For K3CoF6 (Fm-3m), the lattice parameter a depends on the share of K replaced by Na. Runs with SevenNet-0 in SevenNet 0.13.0 find the share of K replaced by Na that gives 8.6964 Å, within 0.0200 Å. The choice of setting is limited to 0, 33.3, 66.7 and 100 %.

Start at 100 %. The run gives 8.0549 Å. Run 1 was at an end of the available range. The value was too low. The search continues on the one remaining side. Setting 66.7 % gives 8.6303 Å. Not far enough yet. Going further, to 0 %, gives 8.7581 Å. Drawing a straight line through the last two results points to about 32 %. The next run is at 33.3 %, the nearest possible. It gives 8.7030 Å. This is close enough. The search stops.